Selecting from crystals that contain barium by degree of spin polarisation near the Fermi level

Using SCAN in VASP 6.6.1, we calculate the degree of spin polarisation near the Fermi level of 9 crystals that contain barium one at a time until we find one that reaches 51 % within 2 %. Before these calculations were made, the crystal structures had been relaxed with a different method, PBEsol.

As a guide, the following table gives the known mean atomic mass of each candidate.

| candidate | mean atomic mass (u) |
|---|---|
| BaYCrCuO5 (P4mm) | 46.86 |
| BaMn2P2 (I4/mmm) | 61.83 |
| KBaFe4As4 (C2/m) | 69.95 |
| BaVO3 (cubic perovskite) | 47.25 |
| BaMn2Sb2 (I4/mmm) | 98.15 |
| Ba2NbFeO6 (P4/mmm) | 51.94 |
| Ba2RuPbO6 (P4/mmm) | 67.89 |
| BaMn2As2 (I4/mmm) | 79.41 |
| Ba2MnFeO6 (P4/mmm) | 48.14 |

Our choice is guided by earlier results for crystals that contain barium, in which a higher mean atomic mass mostly went along with a lower degree of spin polarisation near the Fermi level.

We start with Ba2MnFeO6, whose degree of spin polarisation near the Fermi level comes out as 67 %. This is too high, so a crystal with a higher mean atomic mass is chosen next: BaMn2P2, with a mean atomic mass of 61.83 u. It gives 20 %. A straight line through the last two results puts the target at a mean atomic mass of about 52.80 u. Of the crystals left, Ba2NbFeO6 comes nearest, with 51.94 u, and it gives 47 %. So the search comes to an end without finding the crystal. If the guiding rule holds, its mean atomic mass ought to lie between 48.14 u and 51.94 u, and the results gathered so far agree with that, but no candidate we have not yet tried has a mean atomic mass in this range. The closest value we obtained was 47 %, for Ba2NbFeO6.